Goal: among 12 crystals of space group P6/mmm that contain boron, find one whose maximum zone-centre phonon frequency without LO shift is 611.71 cm⁻¹ within 10.00 cm⁻¹. Calculations use PET-OMat-S in UPET, one crystal at a time. Earlier calculations give the volume per atom of each candidate. They are listed below.

```json
[
  {"candidate": "Mg2WB6", "volume per atom (Å³)": 9.27},
  {"candidate": "Mg2ReB6", "volume per atom (Å³)": 9.19},
  {"candidate": "TiB2", "volume per atom (Å³)": 8.57},
  {"candidate": "ScCo3B2", "volume per atom (Å³)": 10.24},
  {"candidate": "La2Pt3Ru3B4", "volume per atom (Å³)": 14.20},
  {"candidate": "Ce2Pt3Ru3B4", "volume per atom (Å³)": 13.89},
  {"candidate": "ZrCr3B2", "volume per atom (Å³)": 11.41},
  {"candidate": "YPt4B", "volume per atom (Å³)": 16.38},
  {"candidate": "HfB2", "volume per atom (Å³)": 9.95},
  {"candidate": "YPd4B", "volume per atom (Å³)": 16.19},
  {"candidate": "VB2", "volume per atom (Å³)": 7.86},
  {"candidate": "YB2", "volume per atom (Å³)": 12.09}
]
```

Among crystals of space group P6/mmm that contain boron, volume per atom and maximum zone-centre phonon frequency without LO shift mostly move in opposite directions: a larger volume per atom tends to mean a lower maximum zone-centre phonon frequency without LO shift. This guides our choice. First candidate: Ce2Pt3Ru3B4, with 657.54 cm⁻¹. This is too high, so we pick a crystal with a larger volume per atom: La2Pt3Ru3B4, at 14.20 Å³. It gives 617.73 cm⁻¹. That matches 611.71 cm⁻¹. The search ends after two runs.